**Matching a desired volume per atom across crystals of space group Pm**

Calculations with Quantum ESPRESSO at the PBEsol level are applied to 11 crystals of space group Pm, one at a time, to find a crystal whose volume per atom is 8.718 Å³ within 0.300 Å³. The following table records the mean atomic mass, already known for every candidate.

```
candidate,mean atomic mass (u)
CoPt3Si4,94.56
Al3Ga2B3N8,22.80
TiPd2IrSi4,70.66
CdHg3Te2Se2,140.92
Ge2SnN4,45.71
AlGa2InAsP3,56.14
NiPt3Si2Ge2,105.67
Hf3IrSi4,105.00
TiW2MoGe8,91.04
AlIn7AsN7,62.73
YAlIn2N4,50.19
```

Among crystals of space group Pm, earlier results indicate that a higher mean atomic mass mostly goes together with a larger volume per atom, which served as a guide in selecting the next candidate.

Calculated first, AlIn7AsN7 has a volume per atom of 15.991 Å³.

Too high a result leads next to Al3Ga2B3N8, whose mean atomic mass of 22.80 u is lower, and the calculation gives 8.839 Å³.

The crystal thus satisfies the requirement, and the search concluded after two runs.